**Thickness of a film with (110) faces as a control on the ionisation energy of ScAlN2 (P4/mmm)**

We want the ionisation energy of ScAlN2 (P4/mmm) at 3.670 eV, within 0.006 eV. Calculations with PBEsol in VASP tell us which thickness of a film with (110) faces achieves this. We treat the settings as a discrete list: 4.3, 6.4, 8.6 and 10.7 Å. A run at any value outside this list is not possible.

We begin at 4.3 Å, which gives 3.529 eV. Our first choice is the setting at one end of the range, and the result is too low. Only one side is left to search. We continue with 8.6 Å, which gives 3.657 eV. That brings us closer without reaching the target. We go further, to 10.7 Å, which gives 3.672 eV. This is within the tolerance, so the search stops here.

All runs from the steps above appear below, listed in the order we made them.

| thickness (Å) | ionisation energy (eV) |
|---|---|
| 4.3 | 3.529 |
| 8.6 | 3.657 |
| 10.7 | 3.672 |